My aim was to find the pressure for which the lattice parameter a of WMoO6 (P4/mmm) comes to 3.758 Å with an accuracy of 0.003 Å. I did this with LDA in the unnamed code. Only 0, 3, 6 and 12 GPa could be used as settings in my runs.

For a starting point I chose 0 GPa. This gave 3.770 Å. The value so far was too high. Since pressure usually shortens the lattice parameters, I moved to 3 GPa, which gave 3.756 Å. Since this lies within the tolerance, I took it as the final result and stopped. From an interpolation between the runs, 3.758 Å itself would be reached at about 2.57 GPa.